## A target maximum zone-centre phonon frequency without LO shift among crystals of space group R3

We look for a maximum zone-centre phonon frequency without LO shift of 590.17 cm⁻¹, to within 10.00 cm⁻¹, among 9 crystals of space group R3, calculating the candidates one by one with PET-OMAD-S in UPET 0.3.1.

The table below lists the known mean atomic mass of each candidate.

\begin{tabular}{lr}
\hline
candidate & mean atomic mass (u) \\
\hline
Sc3Al2GaN6 & 29 \\
Na2HfMoO6 & 42 \\
Zn2Ge2N3Cl3 & 42 \\
Na2ZrMoO6 & 33 \\
Al2Ga3InN6 & 38 \\
Nb3V3GaGe & 72 \\
Zr6CN3 & 60 \\
Ru4Si3C & 63 \\
Na2TiMoO6 & 29 \\
\hline
\end{tabular}

For crystals of space group R3, earlier results suggest that the maximum zone-centre phonon frequency without LO shift is mostly lower where the mean atomic mass is higher. We let this guide the search.

Na2ZrMoO6 goes first, with a maximum zone-centre phonon frequency without LO shift of 876.45 cm⁻¹. The value is too high. Zr6CN3 has a higher mean atomic mass, namely 60 u, so it comes next, giving 596.18 cm⁻¹. The value agrees with the target within the tolerance, and the search is complete after two runs.